Objective: one of 12 crystals of space group P4/mmm that contain silicon with a density of 7.559 g/cm³, to within 0.200 g/cm³. Method: PBEsol in the unnamed code, one candidate per run. Prior values of mean atomic mass for every candidate are given in the table below.

| candidate | mean atomic mass (u) |
|---|---|
| PdIrSi2 | 89 |
| Lu2NiSiS6 | 63 |
| ZrSiO4 | 31 |
| SiGePb6O2 | 138 |
| HfNbSi2 | 82 |
| La2NiSiO6 | 46 |
| Co5Si3Ge2 | 52 |
| NiRuSi4 | 45 |
| IrRuSi4 | 68 |
| Sr6SiSN2 | 61 |
| Nb5WSi4 | 76 |
| AlRu2Si | 64 |

Among crystals of space group P4/mmm that contain silicon, previous calculations indicate that those with a higher mean atomic mass mostly have a higher density, which is used to select the next candidate.

The first calculation, for Sr6SiSN2, yields 3.962 g/cm³.

The result is too low. Next is a crystal with a higher mean atomic mass: PdIrSi2, with 89 u. It gives 10.945 g/cm³.

Assuming a straight line through the last two results, the target lies at a mean atomic mass of about 75 u. Nb5WSi4 (76 u) is closest and yields 8.130 g/cm³.

From a linear fit to the last two results, the target corresponds to a mean atomic mass near 73 u. IrRuSi4, at 68 u, is calculated next: 7.464 g/cm³.

This crystal meets the criterion. The search ends after four runs.